## Which of the crystals that contain cadmium has the wanted mean nearest-neighbour distance?

In this part we want to find which of 14 crystals that contain cadmium has a mean nearest-neighbour distance of 2.2087 Å, within 0.0300 Å. The mean nearest-neighbour distance is calculated for one candidate at a time with BLYP in SIESTA.

To guide the search, the table shows the known mean atomic mass of each candidate.

| candidate | structure | mean atomic mass (u) |
|---|---|---|
| Mg2Cd3Se5 | I-4m2 | 78 |
| CdSe | zinc blende | 96 |
| Cd4Te3Se | P-43m | 114 |
| CaMgCdS3 | P-62m | 45 |
| Ca2Mg2CdCuS6 | P31m | 41 |
| CdO | P4_2/mnm | 64 |
| Mn2CdSnO6 | R3 | 44 |
| ZnIn4CdO8 | F-43m | 55 |
| ZnCd3N | Pm-3m | 83 |
| Li4CdP2 | R-3m | 29 |
| Zn5CdO6 | Cm | 45 |
| CdTe | zinc blende | 120 |
| CdF2 | fluorite | 50 |
| V2CdO6 | C2/m | 34 |

Previous results for crystals that contain cadmium suggest that the mean atomic mass and the mean nearest-neighbour distance tend to rise together: a higher mean atomic mass mostly means a larger mean nearest-neighbour distance. We let this guide our choice.

The first candidate is CdTe, and its mean nearest-neighbour distance comes out as 2.9049 Å. This is higher than we want, so we went to ZnIn4CdO8, whose mean atomic mass of 55 u is lower. We get 2.1933 Å. This crystal fits the target of 2.2087 Å, and the search ends after two runs.